# Finding the pressure that gives ZrSnPb2O6 (Fm-3m) a target density

This search asks at which pressure the density of ZrSnPb2O6 (Fm-3m) reaches 8.89 g/cm³, within 0.02 g/cm³. PBEsol calculations in VASP 6.6.1 answer it. A run is possible at 0, 2.5, 5 and 7.5 GPa, and at no setting in between or beyond.

Starting at 7.5 GPa, the calculation gives 8.99 g/cm³. The value so far is too high. Since pressure raises the density, the search moves to 2.5 GPa, which gives 8.76 g/cm³. From a linear estimate through the last two points, the target lies near 5.3 GPa. We take 5 GPa, the nearest setting, and get 8.88 g/cm³. With this result inside the tolerance, the search is complete.

The following table records all runs from this section in the order they ran.

```
pressure (GPa)  density (g/cm³)
7.5                        8.99
2.5                        8.76
5                          8.88
```